The aim was to find which of 11 crystals that contain lead had a minimum direct gap of 2.930 eV, within 0.060 eV. The minimum direct gap was calculated with PBEsol in Quantum ESPRESSO 7.5, one candidate at a time. Before the search, the volume per atom of each candidate was known from earlier calculations. The values were these.

| candidate | volume per atom (Å³) |
|---|---|
| PbS (zinc blende) | 34.895 |
| NbCoPb (half-Heusler) | 17.783 |
| CaZrTiPbO6 (Pm) | 13.343 |
| ZnCdPbSe3 (P3m1) | 28.878 |
| ZnPbSe2 (R3m) | 29.024 |
| PbZrO3 (Pnma) | 13.911 |
| Ba2PbO4 (Pbam) | 17.680 |
| HgPbTe2 (P6_3mc) | 39.809 |
| CdPbTe2 (P-4m2) | 40.150 |
| SnPbO3 (Amm2) | 13.838 |
| Cs4HfPbCl12 (R-3m) | 31.082 |

Since earlier results for crystals that contain lead had mostly paired a larger volume per atom with a smaller minimum direct gap, this relation was used to pick the next candidate.

The first candidate, Cs4HfPbCl12, gave a minimum direct gap of 1.650 eV.

A result that low called for a smaller volume per atom. The next candidate, CaZrTiPbO6, with a volume per atom of 13.343 Å³, gave 2.948 eV.

This crystal met the tolerance, and the search stopped after two runs.